# SiGe (zinc blende): share of Si replaced by Sn needed for a given band gap

Goal: find the share of Si replaced by Sn at which the band gap of SiGe (zinc blende) reaches 0.272 eV, within 0.040 eV. Calculated with r2SCAN in VASP 6.6.1. We can compute at 0, 25, 50 and 100 % and at no other settings.

First calculation at 25 % gives 0.502 eV. Too high. Probe at 0 % to find the direction. It gives 0.781 eV. A line through the last two points hits the target near 46 %. Closest option is 50 %. Got 0.281 eV. Close enough to 0.272 eV. Search done after three runs.